For InP (zinc blende), the pressure is sought that gives a density of 4.84 g/cm³ to within 0.01 g/cm³. Each setting is evaluated with PBEsol+SOC in VASP 6.6.1. Because the runs were restricted to 0, 1, 2 and 3 GPa, intermediate settings are not considered here.

For the first run, at 0 GPa, the value obtained is 4.77 g/cm³. Given that pressure raises the density, and that the present value is too low, the setting 2 GPa follows. Its result is 4.91 g/cm³. A straight line through the last two runs reaches the target at about 1.0 GPa. The nearest available setting is 1 GPa, which gives 4.84 g/cm³. That value is acceptable, and the search is complete.